# What strain along [111] under uniaxial stress gives InP (zinc blende) the uniaxial stress we are after

To find the strain along [111] under uniaxial stress at which InP (zinc blende) has a uniaxial stress of −1.973 GPa (within 0.300 GPa), I did a series of PBEsol runs with Quantum ESPRESSO. The calculations can only be run at -2.4, -1.2, +1.2 and +2.4 %.

Starting at −1.2 %, I obtained −1.265 GPa.

So far the value had come out too high. As more stretching needs more tensile stress, the sensible next step was −2.4 %, and that run gave −2.526 GPa. None of the available settings gets within the tolerance. The target of −1.973 GPa sits between the results for −2.4 % and −1.2 %, adjacent settings, and the better of them is −2.4 % with −2.526 GPa. A linear interpolation suggests the target would be reached at about −1.9 %.